Finding the biaxial strain in the (001) plane that gives Sr2ZnN2 (I4/mmm) a wanted lattice thermal conductivity at 300 K

Question: at what biaxial strain in the (001) plane is the lattice thermal conductivity at 300 K of Sr2ZnN2 (I4/mmm) equal to 4.18 W/(m K), within 0.09 W/(m K)? Method: PET-MAD-S 1.6 calculations with UPET. The choice is limited to 0, +0.75, +1.5 and +2.25 %, the only settings at which runs can be made.

Start with 0 %: the result is 5.62 W/(m K). The first result, taken at an end of the range, was too high. That leaves settings on one side only, so we go on with +0.75 %, which yields 5.00 W/(m K). From the last two runs, a linear estimate puts the target at about +1.74 %. At +1.5 %, the nearest available setting, the result is 4.46 W/(m K). The step helped but was too short. Continuing to +2.25 % gives 4.01 W/(m K). The target of 4.18 W/(m K) lies between the results for +1.5 % and +2.25 %, yet both miss the tolerance. We therefore report +2.25 %, the closer one, with 4.01 W/(m K). Drawing a line between the two results, we would reach the target near +1.97 %.